Strain along [100] under uniaxial stress as a control parameter for the transverse strain of AlIn3Sb4 (Pm)

The question addressed here is the strain along [100] under uniaxial stress needed for the transverse strain of AlIn3Sb4 (Pm) to reach 0.300 % within 0.050 %. It is answered by PBE calculations run in VASP. Calculations are available only at -2, -1, +1 and +2 %.

The initial run is made at +1 % and gives -0.252 %.

So far the value is too low. It is known that a crystal that is stretched in one direction usually shrinks across it. The next run accordingly used -1 % and obtained 0.298 %.

The result is close enough to 0.300 % to lie within the tolerance, so the search stops here.